The volume per atom of ScAlO3 (R3c) depends on the pressure. The setting at which it reaches 9.375 Å³, within 0.020 Å³, is located here by calculations with PBEsol in VASP 6.6.1. Only the settings 0, 2.5, 5 and 7.5 GPa are accessible to calculation.

The initial run is made at 0 GPa. It gives 9.752 Å³. The next run uses 2.5 GPa and gives 9.621 Å³. This setting was chosen because the value so far was too high, and pressure lowers the volume per atom. On a linear estimate from the preceding two runs, the target should be met near 7.2 GPa. The next run is at 7.5 GPa, the nearest setting available, and gives 9.381 Å³. The result is thus close enough to the target, and the search is complete after three runs.